The 12 crystals that contain arsenic are searched for a volume per atom of 13.81 Å³, within 0.70 Å³, by calculating one candidate at a time with optB86b-vdW in VASP 6.6.1.

Each candidate's mean atomic mass is known beforehand and listed below.

```
candidate	structure	mean atomic mass (u)
B4As3P	Cm	37.37
Ni5GeAs	P4/mmm	63.00
AlNi5As	P4/mmm	56.48
BaAg2As2	I4/mmm	100.58
Li6AsP	P-6m2	18.44
BaZn2As2	I4/mmm	83.59
GaAs	zinc blende	72.32
InAs	zinc blende	94.87
Cd2AsCl	P3m1	83.80
BAs	zinc blende	42.87
Ga4As3N	P-43m	64.71
GaInAs2	R3m	83.60
```

For crystals that contain arsenic, earlier results link a higher mean atomic mass mostly to a larger volume per atom. The search uses this to choose candidates.

BaZn2As2 comes first and gives 22.82 Å³.

Too high. Next is BAs, whose mean atomic mass is lower at 42.87 u, giving 13.90 Å³.

The value falls inside the tolerance, so the search stops with this crystal.